Which of 11 crystals that contain cadmium has an effective hole mass of 0.16 mₑ, within 0.01 mₑ? This was determined by calculating the effective hole mass of one candidate at a time in Quantum ESPRESSO with LDA. Prior to these calculations, the geometries were relaxed using another method, PBEsol.

Earlier calculations provide band gap for all candidates, as summarised below.

| candidate | structure | band gap (eV) |
|---|---|---|
| Be2CdN2 | P-3m1 | 1.34 |
| CdS | P6_3mc | 0.85 |
| ZnCd2SeS2 | P3m1 | 0.46 |
| Cd4SeS3 | Pm | 0.67 |
| CaZn2Cd3S6 | P3m1 | 1.23 |
| MnCdTe2 | Cm | 0.77 |
| CdPbS2 | R-3m | 0.65 |
| ZnCd3Te4 | P-43m | 0.60 |
| MgZnCd2Se2S2 | P3m1 | 1.18 |
| Cd2SeS | P-4m2 | 0.51 |
| Zn2BeCd3S6 | P3m1 | 1.25 |

The choice was guided by a trend seen in earlier results for crystals that contain cadmium: a larger band gap mostly comes with a larger effective hole mass.

The first candidate is CaZn2Cd3S6, for which an effective hole mass of 0.53 mₑ is obtained.

This is too high, so a crystal with a smaller band gap is taken next: Cd2SeS, with a band gap of 0.51 eV. It gives 0.16 mₑ.

This is therefore the crystal that was being looked for, with the target of 0.16 mₑ met within tolerance.